# A target minimum optical phonon frequency among crystals that contain arsenic

Among 16 crystals that contain arsenic, which reaches a minimum optical phonon frequency of 24.7 cm⁻¹ to within 2.0 cm⁻¹? Calculations with the unnamed plane-wave code at the r2SCAN level, one crystal at a time, decide it. Known values of the mean atomic mass for the candidates:

| candidate | structure | mean atomic mass (u) |
|---|---|---|
| Ga3As2N | I-4m2 | 62.2 |
| AlGa2As2N | P3m1 | 55.0 |
| BeSnAs2 | I-42d | 69.4 |
| AlGa2Sb2As | C222_1 | 80.8 |
| In4SbAsP2 | I-42m | 89.7 |
| Ga4AsP3 | Amm2 | 55.8 |
| Al2In3As5 | R3m | 77.3 |
| In7As6P | R3m | 91.7 |
| Al4Sb3As | Amm2 | 68.5 |
| RbSn2AsBr2 | P-6m2 | 92.9 |
| Ga2In4Sb3As3 | P3m1 | 99.1 |
| Nb2AsP | P-6m2 | 72.9 |
| CuGeAs | half-Heusler | 70.4 |
| In2SbAs | I-42d | 106.6 |
| Ga4SbAs2P | Pmm2 | 72.7 |
| Ga2In2AsP3 | Pmm2 | 67.1 |

Earlier results show that, for crystals that contain arsenic, the minimum optical phonon frequency is mostly lower when the mean atomic mass is higher. This guides which candidate comes next.

We start with Ga2In2AsP3, which gives 59.0 cm⁻¹.

Above the target, hence AlGa2Sb2As next, whose mean atomic mass of 80.8 u is higher. Result: 61.1 cm⁻¹.

With AlGa2Sb2As, the value went the wrong way, which shows that the mean atomic mass is not the only factor. We go on. Since the value is too high, we pick RbSn2AsBr2 with its higher mean atomic mass (92.9 u) and obtain 38.9 cm⁻¹.

From a straight line through the last two points, the mean atomic mass should be near 100.6 u. We choose Ga2In4Sb3As3, with 99.1 u, and obtain 26.0 cm⁻¹.

The target, 24.7 cm⁻¹, is met within tolerance, so the search ends with this crystal after four runs.